This entry follows a search among 15 crystals that contain oxygen for a bulk modulus of 142.3 GPa, to within 6.0 GPa. Each candidate was calculated in turn with r2SCAN in VASP.

Earlier calculations give the following values of formation energy for the candidates.

```
candidate,structure,formation energy (eV/atom)
YScO3,R-3,-3.86
MgHgO2,R-3m,-1.70
Ba2NiWO6,Fm-3m,-2.65
SrHfO3,cubic perovskite,-3.72
SrZrO3,Pnma,-3.64
SrNbO3,cubic perovskite,-3.14
TiSiO4,Cmmm,-3.08
BaSbPO2,P4/mmm,-1.21
RbClO3,R3m,-0.84
Ba2InSbO6,P4/mmm,-2.39
Si2SnPbO8,Cmmm,-2.00
MgCdO2,P3m1,-2.00
Sn2SO3,R-3m,-1.36
BaMoO3,cubic perovskite,-2.66
BaSrAgSbO6,I-4,-1.96
```

Earlier results for crystals that contain oxygen show that those with a higher formation energy mostly have a lower bulk modulus. This guides the choice of the next candidate. A first calculation for BaSrAgSbO6 yields a bulk modulus of 120.0 GPa. That is too low, so a crystal with a lower formation energy comes next: Ba2InSbO6, with a formation energy of −2.39 eV/atom. It gives 139.3 GPa. So this is the crystal we were after, and no further candidates need checking.